To find the share of Hf replaced by Zr at which Hf2Si3Ge (C2) has a mean nearest-neighbour distance of 2.6768 Å (within 0.0010 Å), calculations were run with PET-OMat-S using UPET 0.3.1. The data set contains runs for 0, 25, 50, 75 and 100 %, and for no other settings.

A first run is made at 100 %. It gives 2.6833 Å.

The first run used a setting at one end of the available range, and its value came out too high. Only settings on one side of it remain, so the next run uses 75 %. It gives 2.6764 Å.

The result is within the tolerance, so the search stops here.